At which biaxial strain in the (0001) plane does the density of states near the Fermi level of Co5NiPd2 (P3m1) reach 1.04 states/eV per atom, within 0.01 states/eV per atom? Calculations with LDA in the unnamed code answer this. Calculations are available only at the following settings: -3, -1.5, 0, +1.5 and +3 %.

A first run at 0 % yields 0.98 states/eV per atom.

This is too low, and a single run does not show which way to go. So a second run is made at +3 %. It gives 1.04 states/eV per atom. With this, the target of 1.04 states/eV per atom is met within the tolerance, and the search is complete.